**Finding the share of Ga replaced by In that gives GaP (wurtzite) a chosen mean nearest-neighbour distance**

The share of Ga replaced by In is varied until the mean nearest-neighbour distance of GaP (wurtzite) comes to 2.50 Å, within 0.01 Å. The runs use PBE in VASP. Runs can only be done at 0, 33.3, 66.7, 83.3 and 100 %.

At 33.3 %, the first value is 2.42 Å. Too low so far. To learn the direction, a second run is made at 0 %, giving 2.38 Å. A linear estimate from the last two runs points to about 100 %. The closest setting on offer is 100 %. It gives 2.58 Å. Drawing a straight line through the last two results puts the target near 60 %. The next run is at 66.7 %, the nearest setting available, and gives 2.45 Å. A straight line through the last two runs reaches the target at about 80 %. The nearest available setting is 83.3 %, which gives 2.50 Å. That lies within the tolerance around the target of 2.50 Å. The search stops here.

The table below lists every run described above, in the order in which it was made.

```
share replaced (%)  mean nearest-neighbour distance (Å)
33.3                                               2.42
0                                                  2.38
100                                                2.58
66.7                                               2.45
83.3                                               2.50
```